### Finding the biaxial strain in the (001) plane that gives TiMoN2 (Imm2) a chosen mean nearest-neighbour distance

This record follows a search for the biaxial strain in the (001) plane that brings the mean nearest-neighbour distance of TiMoN2 (Imm2) to 2.1379 Å, within 0.0020 Å. All runs used PBE in CP2K 2026.2. Calculations are available only at the following settings: -2.4, -1.6, -0.8 and 0 %.

At 0 %, the first run gives 2.1630 Å. Given that the value is too high and that stretching a crystal usually moves its atoms apart, the appropriate next setting is −1.6 %. It yields 2.1376 Å. This is within the tolerance, so the search stops here. Between the runs, the value should pass exactly 2.1379 Å at about −1.581 %, judging by interpolation.